PBEsol calculations with VASP 6.6.1 locate the strain along [001] under uniaxial stress giving Sc6CdB2Sb (P4/mmm) a density of states near the Fermi level of 0.693 states/eV per atom (tolerance 0.004 states/eV per atom). Calculations are available only at 0, +1.2, +2.4 and +3.6 %.

The run at 0 % returns 0.749 states/eV per atom. An end setting was tried first, and its result exceeded the target. Settings on one side are left, so +1.2 % is run next, yielding 0.720 states/eV per atom. The last two results, joined by a straight line, meet the target near +2.3 %. At +2.4 %, the closest available setting, the value is 0.692 states/eV per atom. The result lies within tolerance, so the search stops after three runs.